# Tuning the minimum direct gap of AgGaS2 (I-42d) through the biaxial strain in the (110) plane

We look for the biaxial strain in the (110) plane that brings the minimum direct gap of AgGaS2 (I-42d) to 1.015 eV, with a tolerance of 0.006 eV. The calculations use PBEsol as implemented in GPAW. We can run calculations at -1.6, -0.8, 0, +0.8 and +1.6 %, and at no other settings.

We start at 0 %, which gives 0.948 eV.

That falls short of the target, but with one point we cannot say which way to move. A run at +0.8 % gives 0.917 eV.

A linear estimate through the two most recent results points to about -1.73 %. At -1.6 %, the nearest setting available, we get 1.012 eV.

That is within the tolerance, so the search stops here.